For InAlN2 (P-4m2), the pressure is adjusted until the density comes to 5.57 g/cm³, within 0.01 g/cm³. The density is calculated with PET-MAD-S 1.6 in UPET 0.3.1. Runs are available only at 0, 1.5, 3 and 6 GPa.

The first setting is 0 GPa. It gives 5.52 g/cm³. So far the result is too low. Because pressure raises the density, the search moved to 1.5 GPa. That run gave 5.57 g/cm³. This meets the target. At 1.5 GPa, the value is 5.57 g/cm³.